At what biaxial strain in the (100) plane does the minimum direct gap of SiGeN2O (P2_1) come to 5.897 eV? A result within 0.050 eV is accepted, and each run is made with GLLB-SC in GPAW. The calculations were performed on structures previously relaxed with PBE. The settings at which a calculation may be performed are restricted to -3, -1.5, 0, +1.5 and +3 %.

The first run, at +3 %, gives 5.295 eV. At the first setting, which lies at one end of those available, the value is too low. It follows that the next candidate is +1.5 %. This run gives 5.626 eV. If the last two points are joined by a straight line, the target is met at roughly +0.3 %. At 0 %, the nearest setting that can be used, the result is 5.906 eV. Since this lies within the tolerance, no further run is needed.